For Sb2S3 (R-3m), the biaxial strain in the (0001) plane is sought that gives a volume per atom of 23.524 Å³ to within 0.020 Å³. Each setting is evaluated with PBE+D3(BJ) in ABINIT. Calculations are available only at -1.5, -1, -0.5 and 0 %, so the question can be answered only for these settings.

The search begins at 0 %, where the result is 23.644 Å³. Given that stretching a crystal usually gives it more volume, and that the present value is too high, the setting -0.5 % follows. Its result is 23.524 Å³. Since the target of 23.524 Å³ is met within the tolerance, the search stops here.